Using GPAW at the PBE level, I search 14 crystals that contain oxygen for an effective electron mass of 0.13 mₑ, with a tolerance of 0.02 mₑ, calculating one candidate at a time. For the crystal structures, I relied on a prior relaxation performed with PBEsol. The minimum direct gap of each candidate is known from earlier calculations and is listed in the table below.

| candidate | minimum direct gap (eV) |
|---|---|
| LaScAl2O6 (Fm-3m) | 1.81 |
| BSbO4 (I4_1/amd) | 1.69 |
| Zn4SiGeO8 (I-4) | 2.51 |
| InCuO2 (R-3m) | 0.78 |
| Li2AuAsO4 (P-42m) | 0.49 |
| ZnO (zinc blende) | 0.68 |
| ScAlGaInO6 (Cm) | 3.06 |
| MgSc2Al2CdO8 (Pm) | 3.15 |
| ZnBe3SO3 (Pm) | 1.52 |
| LaYH6O6 (P-6) | 3.93 |
| Si2GeO6 (C222) | 4.77 |
| Hf3SnO8 (Amm2) | 3.16 |
| Sr2GaSbO6 (Fm-3m) | 1.12 |
| CsLiTaNbO6 (R3m) | 2.77 |

I guide the selection by a trend seen in earlier results for crystals that contain oxygen: a larger minimum direct gap mostly comes with a larger effective electron mass.

A first calculation for LaScAl2O6 yields 0.75 mₑ.

Since the value is too high, the next candidate should have a smaller minimum direct gap. I take ZnO (0.68 eV), which yields 0.13 mₑ.

The value agrees with 0.13 mₑ within the tolerance, so this crystal is the answer to the search.